Here we search 14 crystals of space group C2/m for one with a density of 4.26 g/cm³, with a tolerance of 0.30 g/cm³. Each step is a PBEsol calculation in VASP for a single candidate.

For every candidate, the mean atomic mass is already known. The table lists it.

```
candidate     mean atomic mass (u)
ZrNb5N6                         53
ZrHf2VO8                        52
Na2CaZrO4                       30
TiSiO4                          23
Cs2AgAuO2                      100
Na6ZnGa2                        38
Li2YBiS4                        55
In2Ag2Au3Bi3                   166
InAsOF5                         38
CaZnAg                          71
WMoN2                           77
GaPb                           138
Ta2Nb5N7                        66
ZrMo2O8                         37
```

For crystals of space group C2/m, earlier results suggest that a higher mean atomic mass usually goes with a higher density. This helps us decide which candidate to try.

We start with ZrMo2O8. The calculation gives 3.78 g/cm³. We are below the target, so we go to Na6ZnGa2, whose mean atomic mass of 38 u is higher. This gives 2.44 g/cm³. For Na6ZnGa2 the value went the wrong way, which the rule of thumb did not predict. This shows the mean atomic mass is only part of the story, and the search continues. Since the value falls short, we look for a higher mean atomic mass. Li2YBiS4 has 55 u, and its result is 4.52 g/cm³. This lies within the tolerance, so the search ends with this crystal.